Among 14 crystals that contain sulfur, one with a minimum direct gap of 3.7 eV, within 0.1 eV, was sought. Each candidate was calculated in turn with TPSS in Quantum ESPRESSO. The structures used here had first been relaxed with PBEsol.

The following table lists the mean atomic mass of each candidate, which was known before any calculation.

| candidate | mean atomic mass (u) |
|---|---|
| BeS (wurtzite) | 20.54 |
| CdS (zinc blende) | 72.23 |
| Li6HS2Cl (C2) | 14.22 |
| CdZnS2 (P-4m2) | 60.48 |
| MgS (zinc blende) | 28.18 |
| Ag6HS2Cl (C2) | 74.78 |
| MgS (wurtzite) | 28.18 |
| CdS (rock salt) | 72.23 |
| MgCd3S4 (Cmmm) | 61.22 |
| SrHfS3 (P4mm) | 72.46 |
| KLaS2 (R-3m) | 60.53 |
| CdZnS2 (Pm) | 60.48 |
| CdS (P3_121) | 72.23 |
| CsAlS2 (Fd-3m) | 56.00 |

Among crystals that contain sulfur, a higher mean atomic mass mostly went with a smaller minimum direct gap in earlier results, and the search made use of this.

1. BeS was taken as the first candidate. Its minimum direct gap was 5.4 eV.
2. The value exceeded the target, so the search moved to a higher mean atomic mass, taking CsAlS2 (56.00 u). It gave 2.4 eV.
3. To raise the value, a lower mean atomic mass was needed. MgS (zinc blende), with a mean atomic mass of 28.18 u, came next and gave 3.7 eV.

With this, the crystal matching 3.7 eV had been found, after three runs.